### Finding the pressure that gives Zr2Pb2N3F3 (Pmmm) a wanted lattice parameter a

The aim is to find the pressure at which Zr2Pb2N3F3 (Pmmm) has a lattice parameter a of 3.8985 Å, to within 0.0090 Å. Runs are made with r2SCAN+rVV10 in the unnamed code. Possible runs are restricted to the settings 0, 5, 10 and 15 GPa.

A first calculation at 0 GPa gives 4.0744 Å.

Current value: too high. Because pressure usually shortens the lattice parameters, the search moves toward 5 GPa. Result: 4.0109 Å.

From the last two results, a straight line meets the target at roughly 13.9 GPa. The run at 15 GPa, the closest available, gives 3.9012 Å.

That is close enough to the target 3.8985 Å, and the search ends after three runs.

For reference, here are the runs described above, listed in the order they were done.

<table>
<tr><th>pressure (GPa)</th><th>a (Å)</th></tr>
<tr><td>0</td><td>4.0744</td></tr>
<tr><td>5</td><td>4.0109</td></tr>
<tr><td>15</td><td>3.9012</td></tr>
</table>